Exercise: finding a target minimum direct gap among crystals of space group Pm

Which of 10 crystals of space group Pm has a minimum direct gap of 1.106 eV, to within 0.050 eV? The minimum direct gap is calculated for one candidate at a time, with PBEsol in GPAW 26.7.0. Each crystal structure was first relaxed with r2SCAN, and the calculations were then performed on the relaxed structures.

We already know the mean atomic mass of all the candidates. The values are listed below.

```
candidate   mean atomic mass (u)
HfSi2GeO8                   36.3
AlIn3P4                     61.9
Zr3TiSe2O6                  48.0
Zn7HgTe7Se                 101.9
TiSi2GeO8                   25.4
Ge3Sn3N8                    49.0
Al4Sb2AsP                   57.2
Si2GeSnO8                   31.3
Hf3Ge3N8                    61.8
ZnCd3Te4                   114.1
```

To guide the choice, we rely on earlier results for crystals of space group Pm: where the mean atomic mass is higher, the minimum direct gap is mostly smaller.

1. The first candidate is Ge3Sn3N8, whose minimum direct gap comes out at 0.693 eV.
2. The result is below the target, so we move to a crystal with a lower mean atomic mass. We choose Si2GeSnO8 (31.3 u), which gives 2.146 eV.
3. From a straight line through the two most recent results, we need a mean atomic mass of about 44.0 u. Zr3TiSe2O6, with 48.0 u, is the closest of the remaining candidates and gives 1.131 eV.

That matches the target of 1.106 eV within the tolerance, and the search is complete after three runs.